At what share of S replaced by Se does the volume per atom of MgS (rock salt) reach 20.25 Å³, within 0.10 Å³? We answer this with calculations using PET-OMAD-S in UPET. Only the following settings are available for runs: 0, 50, 75 and 100 %.

A first calculation at 0 % yields 17.35 Å³.

An initial calculation at the limit of the range gave a value below the target. Only settings in one direction are therefore left, and 50 % follows with 18.82 Å³.

The linear estimate from the last two runs is about 99 %. The nearest setting we can use is 100 %, and it yields 20.20 Å³.

The value falls within the tolerance, so no further runs are needed. In all, the search took three runs.